The question was which of these 8 crystals of space group P3m1 has a minimum direct gap of 4.619 eV, give or take 0.100 eV. I ran the candidates one by one with HSE06 in Quantum ESPRESSO 7.5. I didn't relax the structures with the method used here. They had been relaxed with PBEsol beforehand. The mean atomic mass is already known for every candidate. Here it is:

| candidate | mean atomic mass (u) |
|---|---|
| TiSi2C3 | 23 |
| LuAlO3 | 50 |
| LuScO3 | 54 |
| NaLiS2 | 24 |
| KLiS2 | 28 |
| LaScO3 | 46 |
| RbLiS2 | 39 |
| LaAlO3 | 43 |

Earlier results help here. For crystals of space group P3m1, those with a higher mean atomic mass mostly show a larger minimum direct gap. So the mean atomic mass guides the search.

First up was LaScO3. The result was 5.352 eV.

The result was above the target. So I went to a lower mean atomic mass and chose RbLiS2 (39 u). That gave 2.478 eV.

A straight line through the two latest results hits the target at a mean atomic mass of about 44 u. The best match left is LaAlO3, at 43 u, and it gave 4.234 eV.

The search came up empty after three runs. For a target of 4.619 eV, the results and the search rule say the mean atomic mass should lie between 43 u and 46 u. No untried candidate does. LaAlO3 was the closest, at 4.234 eV.